To find a crystal among 17 films with (110) faces with an electron affinity of 3.0 eV to within 0.1 eV, sequential LDA calculations were carried out in SIESTA 5.4.2.

For each candidate, the band gap had been obtained in earlier calculations. These values are shown below.

```
candidate      crystal structure                    film  band gap (eV)
CdSe(110)            zinc blende                   4.3 Å          2.026
InAs(110)            zinc blende                   6.6 Å          0.370
Pb2SeS(110)               P4/mmm                  11.9 Å          0.965
InAlN2(110)                I-42d                   4.9 Å          0.777
Cs5I2Cl3(110)                  –  14 Å, I at the surface          3.449
Si3Ge(110)                  Pmma         6.9 Å, H-capped          1.809
MgZnO2(110)               P4/mmm                   8.5 Å          1.613
SnO2(110)                 rutile                  13.5 Å          0.642
Mg3Zn2O5(110)                  –  7 Å, Zn at the surface          1.030
InN(110)             zinc blende                   5.3 Å          0.644
GaAs(110)            zinc blende                   4.0 Å          1.560
GeSnSe2(110)              Cmc2_1                  12.5 Å          0.646
Hg3TeS2(110)                   –   7 Å, S at the surface          0.493
SiO2(110)                 C222_1                   4.3 Å          5.718
GaCuSe2(110)               I-42d                   5.9 Å          0.624
CuBr(110)            zinc blende                   6.1 Å          1.179
CdS(110)             zinc blende                  18.5 Å          1.466
```

Previous results on films with (110) faces showed the band gap and the electron affinity mostly moving in opposite directions, those with a larger band gap having a smaller electron affinity. This guided the search.

1. We began with Pb2SeS(110), which gave 3.6 eV.
2. The result exceeded the target, so a candidate with a larger band gap was calculated next. For MgZnO2(110), with 1.613 eV, the result was 3.0 eV.

The target was met by MgZnO2(110), at 3.0 eV, after two runs.